The task was to find which of 12 crystals of three elements had a minimum direct gap of 0.56 eV, within 0.10 eV. The minimum direct gap was calculated with MS1 in VASP 6.6.1 for one candidate at a time. The atomic positions and cell shapes came from an earlier relaxation with HSE06. The table below gives the mean atomic mass of every candidate, which was known before the search.

| candidate | structure | mean atomic mass (u) |
|---|---|---|
| SiGe6O8 | F-43m | 39.5 |
| Al2AsP | Pmn2_1 | 40.0 |
| LaCuO2 | R-3m | 58.6 |
| SiSn6O8 | F-43m | 57.9 |
| GaCuTe2 | I-42d | 97.1 |
| Sc5GaN6 | C2/m | 31.5 |
| GaCuS2 | I-42d | 49.3 |
| SiPb6O8 | F-43m | 93.3 |
| LaTaO4 | Pbca | 64.0 |
| Pb5Te3Se2 | R-3m | 157.7 |
| Mg3Hg2Se5 | I-4m2 | 86.9 |
| Sc2GeTe4 | I-4m2 | 96.1 |

Earlier results for crystals of three elements showed that those with a higher mean atomic mass mostly had a smaller minimum direct gap, and this was used to guide the choice of candidates.

1. The search began with Sc5GaN6. Its minimum direct gap came out as 1.76 eV.
2. To bring the value down, a candidate with a higher mean atomic mass was needed. The choice was LaTaO4, at 64.0 u, and its result was 2.95 eV.
3. Against the rule of thumb, LaTaO4 took the result further from the target. The mean atomic mass was clearly not the only thing that counted, and the search went on. Since the result was above the target, I moved to a higher mean atomic mass and took GaCuTe2 (97.1 u). This gave 0.45 eV.
4. From a straight line through the last two results, the target corresponded to a mean atomic mass of about 95.6 u. Among the candidates left, Sc2GeTe4 was nearest at 96.1 u. Its result was 0.51 eV.

The result was within the tolerance, so this crystal was the one looked for.